The minimum direct gap of SrHfO3 (I4/mcm) depends on the strain along [100] under uniaxial stress, and WC runs in GPAW are used to find where it reaches 3.90 eV, within 0.01 eV. Before these calculations, all structures had been relaxed with PBE. Only the settings 0, +0.75, +1.5 and +2.25 % are supported for runs.

Starting at 0 %, the run returns 4.04 eV. With the first run at an end of the range and its value too high, only one direction is left to explore. The workflow continues with +1.5 %: 3.95 eV. The last two runs define a straight line that meets the target at about +2.33 %. The nearest possible setting, +2.25 %, yields 3.90 eV. The result matches the target 3.90 eV within the tolerance, so no further runs are needed.